## Crystals that contain magnesium selected by their formation energy

One by one, 11 crystals that contain magnesium are calculated with PBE in GPAW, with the goal of finding a formation energy of −2.26 eV/atom within 0.10 eV/atom. The following table gives the mean atomic mass, already available for all candidates.

| candidate | structure | mean atomic mass (u) |
|---|---|---|
| Mg2SiSnAs4 | C2 | 62 |
| Mg2In2O5 | P6_3/mmc | 40 |
| Mg3ZnO4 | P4/mmm | 25 |
| Mg2WGeO6 | R3 | 40 |
| Mg3Te2Se | P6_3mc | 68 |
| MgTl2C2 | P-3m1 | 91 |
| Mg3Cd5Te8 | Pm | 103 |
| MgZnCd6Hg2Te10 | Pm | 122 |
| Mg4CoO5 | Immm | 24 |
| MgSi3 | P-6m2 | 27 |
| MgPtSb | half-Heusler | 114 |

Within crystals that contain magnesium, earlier results link a higher mean atomic mass to a higher formation energy in most cases, which offers a guide for the search.

The search starts with Mg2WGeO6, whose formation energy is found to be −2.12 eV/atom. As the value is too high, the next candidate should have a lower mean atomic mass. For Mg3ZnO4, with 25 u, the calculation gives −2.34 eV/atom. This crystal is therefore the one being looked for, and the search stops.